**Density of states near the Fermi level among crystals of space group P4mm**

Target: a density of states near the Fermi level of 0.247 states/eV per atom, within 0.030 states/eV per atom. Candidates: 9 crystals of space group P4mm. Method: r2SCAN+D3(BJ) in the unnamed plane-wave code, one calculation at a time. Below is the mean nearest-neighbour distance for each candidate, taken from earlier calculations.

| candidate | mean nearest-neighbour distance (Å) |
|---|---|
| LiSc | 2.991 |
| CuRuMo2 | 2.614 |
| NbCuRhRu | 2.612 |
| La3Ti3Al2C2 | 2.348 |
| ZnCu2SnO4 | 1.976 |
| Ti2CuRu | 2.561 |
| NbAlRhRu | 2.604 |
| CuSnO2 | 1.998 |
| NbGaRhRu | 2.612 |

The choice rests on earlier results for crystals of space group P4mm. In these, the mean nearest-neighbour distance and the density of states near the Fermi level mostly rise together.

For NbCuRhRu, the first candidate, the calculation gives 0.384 states/eV per atom.

Since the result is too high, the next candidate has a smaller mean nearest-neighbour distance. This is Ti2CuRu, with 2.561 Å. Its result: 0.863 states/eV per atom.

For Ti2CuRu the value went the wrong way. The rule of thumb failed here. The mean nearest-neighbour distance is not the only factor. The search continues. Since the result is too high, the next candidate has a smaller mean nearest-neighbour distance. This is CuSnO2, with 1.998 Å. Its result: 0.235 states/eV per atom.

The tolerance is met, so this is the crystal we wanted.